Runs with PET-OMat-S in UPET are used to find the strain along [100] under uniaxial stress that brings the mean nearest-neighbour distance of AlIn5As6 (Cm) to 2.6093 Å, within 0.0020 Å. The choice is limited to -3, -1.5, 0, +1.5 and +3 %, since runs are possible only there.

Starting at −1.5 %, the value is 2.6024 Å. +1.5 % comes next and gives 2.6179 Å. It was chosen because the value so far is too low and stretching a crystal usually moves its atoms apart. Through the last two results, a straight line meets the target at about −0.2 %, so the next run is at 0 %. It gives 2.6102 Å. This meets the target of 2.6093 Å within the tolerance after three runs.